Searching crystals with the zinc-blende structure for a chosen lattice parameter a

Our goal is a lattice parameter a of 5.4087 Å, within 0.0400 Å, among 9 crystals with the zinc-blende structure. We compute the lattice parameter a of one candidate after another with PBE in VASP 6.6.1. Our starting point is the mean atomic mass of each candidate, listed below.

```
candidate  mean atomic mass (u)
GdN                          86
NiSi                         43
CuP                          47
PtSe                        137
IrBi                        201
LiBe                          8
CsRe                        160
NbMn                         74
RhC                          57
```

Earlier results for crystals with the zinc-blende structure show that those with a higher mean atomic mass mostly have a larger lattice parameter a. We use this to guide the choice. We start with CuP, whose lattice parameter a comes out at 5.2066 Å. Since the value lies below the target, we move to a higher mean atomic mass and take NbMn, at 74 u. It yields 5.4371 Å. With this crystal the search is complete after two runs, since it is the one we are looking for.